Using SevenNet-l3i5 in SevenNet 0.13.0, we calculate the density of 17 crystals that contain aluminium one by one until one reaches 3.47 g/cm³ within 0.30 g/cm³.

The mean atomic mass of each candidate is already known:

```
candidate   structure  mean atomic mass (u)
AlBN2          Pmn2_1                    16
TiAl2Mo3C2       P3m1                    52
ScAl2InN4        P3m1                    34
Sc2AlInO6          R3                    33
TaAlN2          P-3m1                    59
LuAlO3            R3c                    50
AlGa3As2P2      P-4m2                    56
AlGaIn2N4         I-4                    48
Al5CuPt            Cm                    56
BaAl2SnO6         R32                    41
AlGa3P4         I-42m                    45
ScAl2GaO6        Imm2                    26
Sc4AlInN6        C2/m                    34
AlNiIrRu          R3m                    95
TiAl5CoW       P4/mmm                    53
Al3BiO6            Pm                    39
Lu2AlGaB8        Amm2                    44
```

The choice is guided by earlier results for crystals that contain aluminium: there, a higher mean atomic mass mostly means a higher density.

1. The first candidate is ScAl2InN4, with a density of 4.33 g/cm³.
2. Since the value is too high, we pick ScAl2GaO6, whose mean atomic mass is lower at 26 u. The result is 4.57 g/cm³.
3. Contrary to the rule of thumb, ScAl2GaO6 moved the result away from the target. Mean atomic mass alone does not decide it, and we go on. Since the value is too high, we pick AlBN2, whose mean atomic mass is lower at 16 u. The result is 3.35 g/cm³.

The target of 3.47 g/cm³ is met, and the search ends with this crystal.